## Search of films that contain oxygen for a crystal of given ionisation energy

Using PBE+D3(BJ) in Quantum ESPRESSO, I calculate the ionisation energy of one candidate at a time, looking among 15 films that contain oxygen for a value of 3.70 eV within 0.20 eV. Structures had been relaxed with PBE prior to these runs.

I start from the band gaps of the candidates, which earlier calculations provide:

| candidate | crystal structure | film | band gap (eV) |
|---|---|---|---|
| ZnSnO3(100) | C2/m | 19.0 Å | 0.57 |
| Al2O3(11-20) | R-3 | 4.8 Å | 3.40 |
| GeO2(001) | P4_12_12 | 9.1 Å | 1.92 |
| Ge2N2O(110) | – | 9 Å, N at the surface | 1.69 |
| GeSnO4(100) | Pmn2_1 | 9.3 Å | 0.38 |
| RbClO3(11-20) | R3m | 12.1 Å | 5.22 |
| Ge2Sn3O10(001) | – | 8 Å, Ge at the surface | 0.51 |
| Sr2CuO3(010) | Immm | 8.0 Å | 0.62 |
| Zn3Se2O(10-10) | – | 10 Å, O at the surface | 0.92 |
| SiGeO4(100) | P-42_1m | 6.5 Å | 2.88 |
| CdO(110) | zinc blende | 3.6 Å | 1.05 |
| Si2SO3(100) | – | 8 Å, S at the surface | 0.72 |
| CsRbO(11-20) | – | 8 Å, Rb at the surface | 0.37 |
| Ge6Sb2N4O3(110) | – | 9 Å, Sb at the surface | 0.43 |
| Cs2O(11-20) | – | 8 Å, Cs at the surface | 0.59 |

Earlier results for films that contain oxygen show that those with a larger band gap mostly have a higher ionisation energy. I use this to guide the choice.

First, GeO2(001): 8.06 eV.

The result is above the target. Next is CsRbO(11-20), whose band gap is smaller at 0.37 eV. It gives 1.83 eV.

Fitting a straight line to the last two results gives a band gap of about 0.84 eV. The nearest candidate left is Zn3Se2O(10-10), at 0.92 eV, which gives 5.48 eV.

Drawing a straight line through the last two points, I expect the target at a band gap of roughly 0.65 eV. I pick Sr2CuO3(010) (0.62 eV) and get 3.59 eV.

That puts it within the tolerance of the target, so this is the crystal sought, found after four runs.